The question was at which pressure the lattice parameter a of Ti2TeSe2S (P3m1) reaches 3.407 Å, within 0.006 Å. It was answered by calculations with PBE+D3(BJ) in GPAW 26.7.0. The answer has to be looked for among 0, 2, 4 and 8 GPa, since runs are possible at these settings only.

A first run was made at 8 GPa and gave 3.318 Å. Because the result so far was too low and pressure usually shortens the lattice parameters, 2 GPa was chosen next. It gave 3.408 Å. This lies within the tolerance, and the search was stopped after two runs.